Which of 14 crystals that contain niobium comes to a shear modulus of 156.46 GPa, within 5.00 GPa? Calculations with PET-MAD-S 1.6 in UPET, made one candidate at a time, answer this. I list below the mean nearest-neighbour distance of the candidates, as known from earlier calculations.

| candidate | mean nearest-neighbour distance (Å) |
|---|---|
| TaNb7 (I4/mmm) | 2.86 |
| TaNbMo2 (P2/m) | 2.78 |
| HfNb2VN4 (P-6m2) | 2.17 |
| TaNbMo2 (Heusler) | 2.79 |
| Nb3W2 (Fmmm) | 2.76 |
| TaNbVC3 (P-3m1) | 2.17 |
| NbW3C4 (Pm-3m) | 2.19 |
| NbMo2Si6 (C2/m) | 2.61 |
| NbMo3 (Immm) | 2.74 |
| TiTa2Nb3N6 (P3m1) | 2.21 |
| Nb2WMo (Cmmm) | 2.79 |
| NbAgRu2 (Heusler) | 2.70 |
| TiNbCN (P-6m2) | 2.08 |
| HfTi4NbC6 (P3m1) | 2.20 |

Earlier results for crystals that contain niobium show that those with a larger mean nearest-neighbour distance mostly have a lower shear modulus, and I used this to guide the choice. I began with TaNbMo2 (P2/m), which gave 64.60 GPa. As the result was below the target, the next candidate needed a smaller mean nearest-neighbour distance. TiTa2Nb3N6, with 2.21 Å, gave 217.70 GPa. The value was too high. NbMo2Si6 has a larger mean nearest-neighbour distance (2.61 Å) and gave 156.65 GPa. This crystal is the one that was sought, and the search ended after three runs.